Which biaxial strain in the (111) plane gives the density we want for Cr4AlCuS8 (F-43m)

The question for this entry: at which biaxial strain in the (111) plane does the density of Cr4AlCuS8 (F-43m) reach 3.89 g/cm³, within 0.01 g/cm³? We answer it with PBEsol calculations in VASP 6.6.1. Only -2, -1, 0, +1 and +2 % are available as settings for a run.

Starting point: −1 %, which gives 3.94 g/cm³. The value so far is too high. Since stretching a crystal usually lowers its density, the next setting to try is +1 %, which gives 3.85 g/cm³. Fitting a straight line to the last two runs gives an estimate of about +0.1 %. We take 0 %, as close as we can get, and obtain 3.90 g/cm³. This is within the tolerance, and the search is complete after three runs.